We search 10 zirconium-doped crystals for a crystal with a change in volume per atom of 5.6 %, accepting deviations up to 0.2 %. Each candidate is calculated separately with PBEsol in GPAW 26.7.0. For each candidate, the distance to the site's neighbours is already known from previous calculations, as the table shows.

```
candidate	crystal structure	defect	mean distance to neighbours (Å)
CaMg2	P6_3/mmc	Zr-doped, cell of 36 atoms	3.53
MnB2	P6/mmm	Zr-doped, cell of 24 atoms	2.36
HfAl2	P6_3/mmc	Zr-doped, cell of 36 atoms	3.11
Cu2ZnSnS4	I-42m	Zr-doped, cell of 32 atoms	2.42
Ge3N4	Fd-3m	Zr-doped, cell of 28 atoms	2.13
ScTaC2	R-3m	Zr-doped, cell of 28 atoms	2.27
Ta2O5	Pbam	Zr-doped, cell of 28 atoms	2.02
HfTeF2	P4/mmm	Zr-doped, cell of 32 atoms	2.08
HfFe2MoSb2	R3m	Zr-doped, cell of 24 atoms	2.83
Ti2Al9W	P4/mmm	Zr-doped, cell of 24 atoms	2.85
```

Earlier results for zirconium-doped crystals show that those with a larger distance to the site's neighbours mostly have a smaller change in volume per atom, and this guides the choice of the next candidate.

1. The search starts with Zr-doped MnB2, whose change in volume per atom is calculated to be 5.1 %.
2. Because the last result is too low, we move to Zr-doped Ge3N4, whose distance to the site's neighbours of 2.13 Å is smaller. The calculation yields 3.1 %.
3. The result for Zr-doped Ge3N4 moved away from the target, contrary to the rule of thumb, so the distance to the site's neighbours is evidently not the only factor. The search continues nonetheless. Because the last result is too low, we move to Zr-doped Ta2O5, whose distance to the site's neighbours of 2.02 Å is smaller. The calculation yields 5.6 %.

This crystal thus meets the target within the tolerance, which concludes the search after three runs.